Searching crystals that contain molybdenum for a given minimum direct gap

I look for a minimum direct gap of 3.8 eV, within 0.1 eV, among 11 crystals that contain molybdenum. The calculations are done with PBEsol in GPAW 26.7.0, one crystal at a time. For the structures I relied on a prior relaxation with r2SCAN+D3(BJ), a separate method from the one behind these numbers. For every candidate the mean atomic mass is known in advance, as the following table shows.

| candidate | structure | mean atomic mass (u) |
|---|---|---|
| WMoSe3S | P2_1/m | 91 |
| CdMoTeO6 | P-42_1m | 48 |
| MoSe2 | P6_3/mmc | 85 |
| Mo4Se7S | Cm | 81 |
| W3MoS8 | P-6m2 | 75 |
| WMoS4 | P-6m2 | 68 |
| Mo3TeSeS4 | Cm | 69 |
| MoF6 | Pnma | 30 |
| MoTeSe | P-3m1 | 101 |
| MoS2 | R3m | 53 |
| WMo3Se6S2 | Cm | 84 |

Earlier results for crystals that contain molybdenum show that those with a higher mean atomic mass mostly have a smaller minimum direct gap. I use this to guide my choice. Starting with WMo3Se6S2, I get 1.3 eV. Since the value lies below the target, I choose a crystal with a lower mean atomic mass. This is MoF6 (30 u), which gives 3.8 eV. This is close enough to the target of 3.8 eV, so I stop here with this crystal after two runs.